The question addressed by these PET-OMat-S calculations in UPET is at which biaxial strain in the (0001) plane the strain normal to the plane of WN (P6_3/mmc) equals 1.6 %, within a tolerance of 0.2 %. Only the settings -3, -1.5, +1.5 and +3 % were available for the runs.

At +1.5 %, the first calculation gives a value of -0.9 %. At this point the result is too low. It is known that a crystal that is stretched in a plane usually gets thinner across it. This points the search toward -1.5 %, where the value is 0.9 %.

From the last two runs, a linear estimate puts the target at about -2.7 %. The closest setting available is -3 %, and there the result is 1.7 %. The value is close enough to the target, and the search ends after three runs.